Density of Sc5Al2N7 (C2/m) as a function of biaxial strain in the (001) plane

Calculations with PET-OMat-S in UPET are used to identify the biaxial strain in the (001) plane that brings the density of Sc5Al2N7 (C2/m) to 4.26 g/cm³, within 0.01 g/cm³. Calculations can be performed only at the following settings: -1.5, -1, -0.5 and 0 %.

The first run, at 0 %, gives 4.16 g/cm³. It is known that stretching a crystal usually lowers its density. As the value at this stage is too low, the search proceeds to −0.5 %, which gives 4.19 g/cm³. A linear estimate based on the last two results places the target near −1.67 %. The run is therefore made at −1.5 %, the closest available setting, and yields 4.25 g/cm³. With this result the target of 4.26 g/cm³ is met within the tolerance, and the search is complete.